Crystals of two elements screened for shear modulus

Which of 9 crystals of two elements has a shear modulus of 22 GPa within 3 GPa? Candidates are calculated one after the other with rVV10 in the unnamed plane-wave code.

Values of volume per atom for each candidate, from earlier calculations, are listed below.

| candidate | structure | volume per atom (Å³) |
|---|---|---|
| BP | zinc blende | 11.893 |
| CdCl2 | R-3m | 25.256 |
| WO2 | R3m | 11.698 |
| VCl2 | C2/m | 21.058 |
| AlN | P-6m2 | 12.867 |
| PtSe2 | CdI2 type | 21.779 |
| ThN | rock salt | 17.744 |
| TaSe2 | P6_3/mmc | 23.058 |
| HgI2 | P4_2/nmc | 41.005 |

Earlier results show that shear moduli of crystals of two elements mostly fall as their volumes per atom rise. The choice of candidates follows this.

CdCl2 is calculated first and gives 11 GPa. The result falls short of the target. The next candidate has a smaller volume per atom: TaSe2 (23.058 Å³), which gives 22 GPa. This is the required crystal. The search is complete after two runs.